**The transverse speed of sound of crystals of two elements and the search for a target value**

The task here is to find, among 15 crystals of two elements, a crystal whose transverse speed of sound is 4.538 km/s within 0.100 km/s. Each candidate is calculated in turn with PET-OMAD-S in UPET.

The following table gives the mean nearest-neighbour distance for each candidate. All values come from earlier calculations.

<table>
<tr><th>candidate</th><th>structure</th><th>mean nearest-neighbour distance (Å)</th></tr>
<tr><td>PdSn2</td><td>fluorite</td><td>2.7903</td></tr>
<tr><td>MgH2</td><td>rutile</td><td>1.9254</td></tr>
<tr><td>LiCl</td><td>rock salt</td><td>2.5320</td></tr>
<tr><td>Si11Sn</td><td>Cm</td><td>2.3621</td></tr>
<tr><td>NbP2</td><td>C2/m</td><td>2.4517</td></tr>
<tr><td>ScZn2</td><td>I4/mmm</td><td>2.7012</td></tr>
<tr><td>Si13Ge</td><td>R3</td><td>2.3538</td></tr>
<tr><td>Na2Tl</td><td>P6/mmm</td><td>3.1572</td></tr>
<tr><td>AgW3</td><td>P2/m</td><td>2.6477</td></tr>
<tr><td>CuAg3</td><td>Cu3Au type</td><td>2.7901</td></tr>
<tr><td>LuN</td><td>rock salt</td><td>2.3320</td></tr>
<tr><td>Al2Cu</td><td>I4/mcm</td><td>2.5096</td></tr>
<tr><td>Hf2Hg</td><td>I4/mmm</td><td>3.0310</td></tr>
<tr><td>PdAs2</td><td>Pa-3</td><td>2.4575</td></tr>
<tr><td>ScSi</td><td>Cmcm</td><td>2.5824</td></tr>
</table>

We know from earlier results that, within crystals of two elements, a larger mean nearest-neighbour distance usually comes with a lower transverse speed of sound, and we let this guide the choice.

The first candidate is Si11Sn. Its transverse speed of sound is 3.959 km/s.

To raise the value, the next candidate is LuN, with a smaller mean nearest-neighbour distance, namely 2.3320 Å. Its result is 3.386 km/s.

With LuN the value moves away from the target, which shows that the mean nearest-neighbour distance is not the only factor. We carry on with the search. We are below the target, so a crystal with a smaller mean nearest-neighbour distance comes next. For MgH2, with 1.9254 Å, the value is 4.571 km/s.

This is close enough to the target of 4.538 km/s, so this is the crystal we set out to find.